Locating a specified effective electron mass among crystals that contain aluminium

Among 12 crystals that contain aluminium, the search looks for one with an effective electron mass of 0.41 mₑ, within 0.01 mₑ. Each candidate is calculated separately with r2SCAN in VASP. The crystal structures were relaxed beforehand with a different method, PBE. The table below collects the minimum direct gap of all candidates, as obtained in earlier calculations.

| candidate | structure | minimum direct gap (eV) |
|---|---|---|
| AlInS3 | P6_3/mmc | 1.6 |
| AlGaSbP | Pmm2 | 0.7 |
| Al2InN3 | Immm | 3.1 |
| ScAlGa2O6 | R3 | 4.6 |
| LuYAl2O6 | I-42m | 4.4 |
| ScAlGa4N6 | P3m1 | 2.6 |
| AlTlH4 | C2/c | 1.9 |
| Al6Cd4SO12 | I-43m | 3.3 |
| Al2GaB2N5 | R3m | 3.9 |
| LuYAl2O6 | Pm | 4.5 |
| AlGaInP3 | P3m1 | 1.4 |
| AlGaIn2O6 | P-6m2 | 2.5 |

In crystals that contain aluminium, the effective electron mass is mostly larger when the minimum direct gap is larger, as earlier results show. The search uses this trend to pick candidates. The search starts with ScAlGa4N6, which gives 0.22 mₑ. To raise the result, the search moves to a larger minimum direct gap, choosing Al2GaB2N5 (3.9 eV). Its result is 0.41 mₑ. This crystal meets the target of 0.41 mₑ, found after two runs.